### Determination of the biaxial strain in its plane at which Bi2S3 (single layer) attains a given film height

At what biaxial strain in its plane does the film height of Bi2S3 (single layer) come to 6.090 Å? A result within 0.020 Å is accepted, and each run is made with PBEsol in the unnamed code. It is assumed that runs are possible at -2, -1, 0, +1 and +2 % and at no other settings.

First, the calculation is carried out at 0 %. The result is 6.261 Å. A value above the target is obtained, and a second point is needed to see the trend. At +1 %, the result is 6.182 Å. From a linear estimate based on the last two results, the target should be reached near +2.2 %. The run is therefore made at +2 %, the closest setting available, and 6.097 Å is obtained. Since this lies within the tolerance, no further run is needed.

In the table that follows, the runs are reproduced in the sequence in which they were carried out.

| strain (%) | height (Å) |
|---|---|
| 0 | 6.261 |
| 1 | 6.182 |
| 2 | 6.097 |